Finding the biaxial strain in the (0001) plane that gives InGaZnO4 (R3m) the volume per atom I want

The question is at which biaxial strain in the (0001) plane the volume per atom of InGaZnO4 (R3m) reaches 11.83 Å³, within 0.03 Å³, and SevenNet-l3i5 calculations in SevenNet are used to find it. The calculations can only be done at -2.4, -1.2, 0, +1.2 and +2.4 %, not at values in between.

Starting at +2.4 %, the calculation yields 12.45 Å³. At this point the result is too high. We know that stretching a crystal usually gives it more volume, so the search moves to 0 %, and that run gives 12.16 Å³.

A straight line through the last two runs reaches the target at about -2.7 %. The nearest available setting is -2.4 %, which gives 11.84 Å³. That falls within the tolerance, so no further runs are needed.